**Finding the biaxial strain in the (0001) plane that gives LaGa2Pt3 (P6/mmm) a set volume per atom**

We look for the biaxial strain in the (0001) plane that brings the volume per atom of LaGa2Pt3 (P6/mmm) to 18.543 Å³, to within 0.040 Å³, with PBEsol calculations run in SIESTA. Calculations are limited to the settings 0, +1, +2 and +3 %.

A first calculation at 0 % yields 18.065 Å³. So far the result is too low, and stretching a crystal usually gives it more volume. The search therefore moves to +1 % and obtains 18.310 Å³. A straight line through the last two results points to roughly +2.0 %. We take +2 %, the nearest setting available, and get 18.543 Å³. The result is close enough to 18.543 Å³, and the search ends here.